Among 11 crystals of space group Imma that contain oxygen, I am looking for one with a formation energy of -3.3293 eV/atom, within 0.1000 eV/atom. I calculate the formation energy one candidate at a time with PBE in CP2K 2026.2. Before choosing, I collected the volume per atom of each candidate from earlier calculations, as shown in the following table.

```
candidate	volume per atom (Å³)
SrZrO3	14.37
KTeSeO6	15.08
CsTeSeO6	15.56
BaZrSn2O7	14.11
BaZrPb2O7	15.33
VO2	16.14
RbTeSeO6	15.26
BaZrSi2O7	11.13
LaYZr2O7	13.98
CsAlSO	24.65
YAlO3	10.38
```

To choose the next candidate, I relied on earlier results for crystals of space group Imma that contain oxygen: in these, a larger volume per atom mostly comes with a higher formation energy. First I calculated BaZrSi2O7, and the formation energy is -2.6017 eV/atom. Above target, so the next candidate is YAlO3, with a smaller volume per atom of 10.38 Å³. It gives -3.2825 eV/atom. With this result, I have found the crystal I was looking for, after two runs.